**Solution: choosing the biaxial strain in the (0001) plane that gives MnRuAs (P-62m) its wanted volume per atom**

Problem: at which biaxial strain in the (0001) plane does the volume per atom of MnRuAs (P-62m) reach 14.533 Å³, within 0.020 Å³? Calculations with MACE-MPA-0 in MACE 0.3.16 answer this. Only the following settings are available: -3, -2, -1 and 0 %.

A first calculation at 0 % yields 14.959 Å³. Known from physics: stretching a crystal usually gives it more volume. With the current value too high, the search moves to -1 % and obtains 14.818 Å³. From the last two runs, a linear estimate gives about -3.0 %. Of the settings available, -3 % is nearest: 14.519 Å³. Since this lies within the tolerance of the target value, no further runs are needed.